## ZrTi3O8 (P-4m2): adjusting biaxial strain in the (001) plane to reach a given minimum direct gap

Using VASP 6.6.1 at the PBE level, we searched for the biaxial strain in the (001) plane giving ZrTi3O8 (P-4m2) a minimum direct gap of 2.23 eV, within 0.02 eV. Only -2.4, -1.2, 0, +1.2 and +2.4 % can be used as settings for the runs.

Starting at 0 %, we obtain 2.20 eV.

That is too low, and one run does not show which way to go, so we tried +2.4 % next, which gives 2.08 eV.

The result moved away from the target, so the next run is at -1.2 %, in the opposite direction, giving 2.29 eV.

Neither -1.2 % nor 0 % gets within the tolerance of the target, although 2.23 eV lies between their results and the two settings are neighbours. The nearer is 0 %, giving 2.20 eV. Interpolating linearly gives about -0.4 %.